The search covers 9 crystals that contain carbon. The goal is a mean nearest-neighbour distance of 2.20 Å within 0.03 Å, calculated for each candidate in turn with PBE in VASP 6.6.1.

The table gives the mean atomic mass, already known, for every candidate.

```
candidate	structure	mean atomic mass (u)
Ti3C2	R3m	33.5
TiTa2NbC4	P2/m	68.8
TiSiSnC	Pmm2	51.7
HfCrWC3	P3m1	75.1
Ta2CN	P-6m2	97.0
MgC2	I4/mmm	16.1
MgGeC2N4	C2/m	22.1
HfNbCN	P4/mmm	74.4
NbMoCN	R3m	53.7
```

We pick candidates with a simple rule that holds for crystals that contain carbon: a higher mean atomic mass usually comes with a larger mean nearest-neighbour distance.

1. You start with NbMoCN, which gives 2.14 Å.
2. To raise the value, you take TiTa2NbC4, with a higher mean atomic mass (68.8 u), and obtain 2.22 Å.

That matches the target of 2.20 Å, and the search ends after two runs.